## Finding the share of Ba replaced by Ca that gives Ba2PdO3 (Immm) the wanted lattice parameter c

To find out which share of Ba replaced by Ca brought the lattice parameter c of Ba2PdO3 (Immm) to 12.540 Å (within 0.050 Å), I did a series of calculations in SIESTA 5.4.2 with vdW-DF-cx. The calculations could only be run at 0, 25, 50, 75 and 100 %.

I started at 25 %, which gave 13.048 Å. This was too high. With only one result I could not tell which way to move, so the second run was at 0 %, giving 13.298 Å.

A linear estimate from the previous two points gave about 76 %. I ran the nearest available setting, 75 %, which gave 12.541 Å. That was within the tolerance of the target, so the search stopped there.